Among 11 crystals that contain cadmium, one is sought whose band gap lies within 0.100 eV of 3.085 eV. The band gap is obtained candidate by candidate from PBE+SOC calculations in GPAW. Before these calculations, the structures were relaxed with PBE.

The known mean atomic masses of the candidates are as follows.

| candidate | mean atomic mass (u) |
|---|---|
| TiCdSeC (Pmm2) | 63 |
| Cd2SeS (R-3m) | 84 |
| ZnCdSeS (P3m1) | 72 |
| CsRbCd2F6 (Fm-3m) | 56 |
| CaCdSn2 (P4/mmm) | 97 |
| Cd3SeS2 (P3m1) | 80 |
| RbCdF3 (cubic perovskite) | 51 |
| BaCdF4 (P4/mmm) | 54 |
| Ti2ZnCdSe2C2 (Pmm2) | 57 |
| MgCdS2 (R-3m) | 50 |
| CsCdF3 (cubic perovskite) | 60 |

Among crystals that contain cadmium, a higher mean atomic mass has mostly gone with a smaller band gap in earlier results, and the choice is guided by this.

1. The first candidate is ZnCdSeS, with a band gap of 0.991 eV.
2. The result falls short of the target. The next candidate is therefore RbCdF3, whose mean atomic mass is lower at 51 u, and it yields 3.086 eV.

This crystal meets the target within the tolerance and is the one sought, found after two runs.